Searching crystals of space group I-4m2 for a target elastic constant C12

Which of 10 crystals of space group I-4m2 has an elastic constant C12 of 31.69 GPa, within 1.00 GPa? We calculate elastic constant C12 for one candidate at a time, at the PBE level with VASP 6.6.1. As a starting point, the table below gives the formation energy of each candidate from earlier calculations.

```
candidate  formation energy (eV/atom)
Al3Sb2P                       -0.2523
LaTaSi2O8                     -2.8478
LuYV2O8                       -3.0661
Cd4HgS5                       -0.5305
Hf2SiSnO8                     -2.7473
Cd3Te2S                       -0.4854
In5Sb3As2                     -0.1456
Si2Ge3Sn                       0.0737
TiSi4C5                       -0.1819
ZnCd2Te3                      -0.4480
```

Within crystals of space group I-4m2, previous results link a higher formation energy mostly to a lower elastic constant C12. The next candidate is chosen with this in mind.

We begin with Cd3Te2S, obtaining 23.11 GPa. Next is Cd4HgS5, whose formation energy of -0.5305 eV/atom is lower. Its result is 31.28 GPa. This identifies the crystal sought, which concludes the search.